For Si3Ge3N8 (R-3m), we search for the share of Ge replaced by Zr that yields a formation energy of -0.666 eV/atom, allowing a deviation of 0.010 eV/atom. Each trial is a calculation with PBEsol in GPAW. The settings available for the runs are limited to 0, 33.3, 66.7 and 100 %.

A first calculation at 33.3 % returns -0.705 eV/atom.

Because the value falls short of the target and one point alone does not reveal the trend, we add a run at 0 %, which yields -0.635 eV/atom.

In the end, no setting qualifies. The target of -0.666 eV/atom falls between the results for the adjacent settings 0 % and 33.3 %, and both lie outside the tolerance. The closest result belongs to 0 %, namely -0.635 eV/atom, and linear interpolation between the two indicates that the target would be met at about 15 %.